A crystal with the wanted transverse speed of sound among crystals of space group Cmmm

I search 11 crystals of space group Cmmm for a transverse speed of sound of 2.13 km/s, within 0.07 km/s. Each candidate gets its own PET-OMAD-S calculation in UPET. The volume per atom of each candidate is known from earlier calculations and appears in the table below.

\begin{tabular}{lr}
\hline
candidate & volume per atom (Å³) \\
\hline
Si2SnPbO8 & 10.37 \\
TaMo3 & 15.84 \\
CaCuPt4 & 17.06 \\
ScHfCo4Si4 & 13.09 \\
Al3Ag & 16.28 \\
BaSrAl8 & 22.35 \\
Al4RuMo & 14.35 \\
ZrNb7N8 & 10.64 \\
NbAl & 16.43 \\
Ti3NbN4 & 9.60 \\
VW3 & 15.07 \\
\hline
\end{tabular}

I let earlier results for crystals of space group Cmmm guide the choice. In those, the transverse speed of sound is mostly lower where the volume per atom is larger.

The first candidate is Al3Ag, with a transverse speed of sound of 2.51 km/s. The value is too high. Next is CaCuPt4, with a larger volume per atom of 17.06 Å³, and it gives 2.18 km/s. This lies within the tolerance, so the search ends with this crystal after two runs.